# The biaxial strain in the (0001) plane that gives Hf3Al3C5 (P6_3/mmc) a chosen density

At which biaxial strain in the (0001) plane does the density of Hf3Al3C5 (P6_3/mmc) come to 8.567 g/cm³, within 0.020 g/cm³? Calculations with CHGNet 0.3.0 in the chgnet package answer this. Only the settings -2, -1, 0, +1 and +2 % are available for this search.

The first run, at 0 %, gives 8.490 g/cm³.

So far the result is too low, and stretching a crystal usually lowers its density. The next run therefore uses -2 % and yields 8.677 g/cm³.

By a linear estimate from the last two runs, the target lies at about -0.8 %. At the nearest setting, -1 %, the result is 8.579 g/cm³.

With this result inside the tolerance, the search concludes after three runs.